One by one, 13 crystals of three elements are calculated with PBE+D3(BJ) in VASP, with the goal of finding a mean nearest-neighbour distance of 2.88 Å within 0.03 Å.

For every candidate, the mean atomic mass is known in advance and is given in the following table.

| candidate | structure | mean atomic mass (u) |
|---|---|---|
| GaAuS2 | P-6m2 | 83 |
| NiIrCl6 | C2 | 58 |
| GaH3O3 | P2_1/c | 17 |
| NbWO4 | Cm | 57 |
| Sn2I3Br3 | Pm | 107 |
| Fe4TeS3 | P4mm | 56 |
| ScNbS4 | P2/m | 44 |
| LiAuI4 | P2_1/c | 119 |
| In4SeS3 | P3m1 | 79 |
| V4Se7S | P3m1 | 66 |
| Zn2SeS | Pmn2_1 | 60 |
| Bi2Se2S | P2/m | 122 |
| Mo2SeS3 | Imm2 | 61 |

Among crystals of three elements, a higher mean atomic mass has mostly gone together with a larger mean nearest-neighbour distance in earlier results, and the search makes use of this.

For ScNbS4, the first candidate, the calculated mean nearest-neighbour distance is 2.46 Å.

Since the value is too low, we move to a crystal with a higher mean atomic mass, namely In4SeS3 at 79 u. Its result is 2.57 Å.

That falls short of the target, which points to a higher mean atomic mass. The next candidate is Sn2I3Br3 (107 u), and it yields 2.89 Å.

That crystal meets the target within the tolerance, so the search concludes here, having taken three runs.